Finding the strain along [001] under uniaxial stress that gives DyAs (rock salt) a chosen density

Which strain along [001] under uniaxial stress gives DyAs (rock salt) a density of 8.29 g/cm³, within 0.02 g/cm³? Runs with PBEsol in VASP settle it. The search is limited to -2.4, -1.2, 0, +1.2 and +2.4 %, as runs at other settings are not possible.

The search starts at -1.2 %, with a result of 8.48 g/cm³. The value so far is too high. Since stretching a crystal usually lowers its density, the next setting is 0 %. It gives 8.39 g/cm³.

A linear estimate from the last two runs puts the target near +1.3 %. The closest setting, +1.2 %, gives 8.30 g/cm³. That result is close enough to 8.29 g/cm³. The search stops after three runs.